Which of 13 crystals of four elements has a band gap of 0.836 eV, within 0.100 eV? To answer this, we calculate the band gap of one candidate after another with HSE06 in VASP. All structures entered the calculations in the form obtained from an earlier relaxation with r2SCAN. We have at our disposal the mean atomic mass of each candidate, listed in the table below.

| candidate | mean atomic mass (u) |
|---|---|
| ZnAu2SiS4 (Pmn2_1) | 76.96 |
| TaNb3As2P2 (Cm) | 83.93 |
| Sc2AlGa3N6 (P2/m) | 34.18 |
| CuTeCN (P6_3mc) | 54.29 |
| Zn2Pb2SeS3 (P3m1) | 90.04 |
| Y2ScGaN4 (R-3m) | 43.56 |
| Ga2In4Sb3As3 (P3m1) | 99.06 |
| Al2InAsP2 (P3m1) | 50.94 |
| Sc2GaInN4 (C2/m) | 41.31 |
| BaCaRu2O6 (I-42m) | 47.55 |
| GaCuSiSe4 (Ama2) | 68.18 |
| TiPbSO2 (P4/mmm) | 63.83 |
| ZrWSiC (R3m) | 78.79 |

For crystals of four elements, earlier results indicate that the band gap is mostly smaller where the mean atomic mass is higher. The choice of candidate is guided accordingly. The first calculation, for GaCuSiSe4, yields a band gap of 0.556 eV. Since the value is too low, the next candidate should have a lower mean atomic mass. We choose TiPbSO2 (63.83 u), which gives 0.805 eV. With 0.805 eV, TiPbSO2 meets the target of 0.836 eV. The search required two runs.